## Picking a crystal from crystals of space group Pmm2 by its effective electron mass

Among 13 crystals of space group Pmm2, we look for one with an effective electron mass of 0.314 mₑ, to within 0.020 mₑ. Calculations use r2SCAN in the unnamed plane-wave code, one candidate per run.

The candidates and their minimum direct gap, as found in earlier calculations, are these:

| candidate | minimum direct gap (eV) |
|---|---|
| Ca2In2O5 | 1.895 |
| MgZn5S6 | 2.848 |
| Zn3CdO4 | 0.684 |
| MgZn2Se3 | 2.211 |
| Ba2TiSnO6 | 3.153 |
| Ta2NbVO10 | 1.926 |
| Ba2SrZr3O9 | 4.043 |
| Zn2Cd2GePbO8 | 0.726 |
| In3As2P | 0.352 |
| Ga6Sb5P | 0.298 |
| BaSrHf2O6 | 4.454 |
| AlTlAsP | 0.470 |
| ZrHfPb2O6 | 2.965 |

Earlier results for crystals of space group Pmm2 show that those with a larger minimum direct gap mostly have a larger effective electron mass. We use this to guide the choice. Candidate one: MgZn5S6. Result: 0.209 mₑ. The result is below the target, which points to a crystal with a larger minimum direct gap. For Ba2TiSnO6, with a minimum direct gap of 3.153 eV, the value obtained is 0.393 mₑ. Following a straight line through the last two points, we look for a minimum direct gap near 3.022 eV. That leads to ZrHfPb2O6 (2.965 eV), with a result of 0.333 mₑ. The value is within the tolerance, so the search ends with this crystal after three runs.